### A target maximum zone-centre phonon frequency without LO shift among crystals of space group R-3m

Which of 8 crystals of space group R-3m has a maximum zone-centre phonon frequency without LO shift of 456.5 cm⁻¹, within 20.0 cm⁻¹? We calculate maximum zone-centre phonon frequency without LO shift for one candidate at a time, at the PET-OMat-S level with UPET 0.3.1. The table below lists the bulk modulus of each candidate, known from earlier calculations.

```
candidate  bulk modulus (GPa)
PrY                     33.95
SrLi2Ga                 20.18
Ni4Pt                  210.54
Fe6CoPt                167.23
GeSn4Te5                39.66
NiMoGe4                114.30
Y2Sc5N7                180.25
Zr2Hf2CN3              231.87
```

The choice of candidates relies on a trend from earlier results for crystals of space group R-3m: a higher bulk modulus mostly goes with a higher maximum zone-centre phonon frequency without LO shift.

1. Starting with Fe6CoPt yields 259.6 cm⁻¹.
2. A higher bulk modulus is needed, and Zr2Hf2CN3 (231.87 GPa) is calculated next, returning 583.1 cm⁻¹.
3. From a straight line through the two latest points, the target lies near a bulk modulus of 206.57 GPa. We calculate Ni4Pt, at 210.54 GPa, and obtain 283.2 cm⁻¹.

Combining the completed calculations with the search criterion places the bulk modulus of the sought crystal between 210.54 GPa and 231.87 GPa. None of the untested candidates lies within this window. Among the crystals computed so far, Zr2Hf2CN3 came closest, with 583.1 cm⁻¹.